To find the strain along [001] under uniaxial stress at which Ga2O3 (C2/m) has a mean nearest-neighbour distance of 1.8698 Å (within 0.0006 Å), I ran a series of PBEsol calculations in VASP 6.6.1. Please keep in mind that only -2.4, -1.2, 0, +1.2 and +2.4 % can be computed. Intermediate settings are not accessible.

At 0 %, the calculation gives 1.8677 Å.

At this point the result is too low. It is known that stretching a crystal usually moves its atoms apart, so the search moves to +2.4 %. This gives 1.8711 Å.

Linearly, the target would be reached at about +1.5 %. The nearest setting available is +1.2 %, and it yields 1.8696 Å.

This lies within the tolerance, so the search ends here.